One of 9 crystals of space group R3 with a minimum direct gap of 2.893 eV, within a tolerance of 0.200 eV, is sought. The candidates are calculated in turn with PBE, using VASP. The mean atomic mass of each candidate is already known and is listed in the table below.

```
candidate   mean atomic mass (u)
YScAlBiO6                     47
Li2TiWO6                      34
Sc2AlN3                       26
Na3NbH6O7                     16
In6AsP5                       77
Os4Si3Ge                     115
MgZnSiSnO6                    33
Na3PH6O7                      13
TiAg2WS6                      64
```

Among crystals of space group R3, earlier results indicate that the minimum direct gap is mostly smaller where the mean atomic mass is higher. The candidates are selected with this in mind. A value of 2.656 eV results for YScAlBiO6, the first candidate. Since the value falls short of the target, a candidate with a lower mean atomic mass is chosen, namely Li2TiWO6 (34 u). The calculation yields 2.982 eV. This crystal meets the target of 2.893 eV within the tolerance and is thus the one that was sought. The search required two runs.